We want a lattice parameter a of 6.1028 Å for Ta2Si (I4/mcm), within 0.0060 Å. The setting to change is the pressure. All runs are r2SCAN calculations in the unnamed plane-wave code. The choice is limited to 0, 4, 8, 12 and 16 GPa. A run at a setting in between is not possible.

The first setting is 0 GPa. It gives 6.1694 Å.

With the value too high, and knowing that pressure usually shortens the lattice parameters, we choose 8 GPa. This run gives 6.1036 Å.

That is within the tolerance, so the search stops here.